Among 8 crystals of space group P3m1 that contain arsenic, which one reaches an elastic constant C33 of 120.20 GPa, within 5.00 GPa? Calculations with PBEsol in VASP go through them one at a time.

Each candidate's volume per atom is available from earlier work, summarised here:

```
candidate,volume per atom (Å³)
Al4Sb3As,27.672
Ga3InSb3As,28.544
Ga5InAs6,23.604
GaB2As3,16.417
Al3AsP2,21.254
B3BiSbAs,17.230
Mg4ZnHgAs4,20.632
Al2GaAs2P,22.003
```

Earlier results for crystals of space group P3m1 that contain arsenic show that those with a larger volume per atom mostly have a lower elastic constant C33, which helps guide the choice.

Candidate one is Ga3InSb3As, and it gives 112.50 GPa. Since the value falls short, we turn to Al4Sb3As, with a smaller volume per atom of 27.672 Å³. The result is 117.51 GPa. This crystal fits the target, and the search ends here.